At which strain along [110] under uniaxial stress does SiO2 (rutile) reach a volume per atom of 8.331 Å³, within 0.010 Å³? This is answered with rigid-ion Morse calculations in LAMMPS. Only the settings -1.2, 0, +1.2 and +2.4 % are available for calculation.

The search starts at 0 %, which gives 8.353 Å³.

The last result was too high. The relevant physical fact is that stretching a crystal usually gives it more volume. Accordingly, -1.2 % was chosen next. This run gave 8.298 Å³. No available setting meets the target of 8.331 Å³ within the tolerance. The target falls between the results for -1.2 % and 0 %, which are adjacent settings. Of these two, 0 % comes closest, with 8.353 Å³. Linear interpolation places the target at about -0.5 %.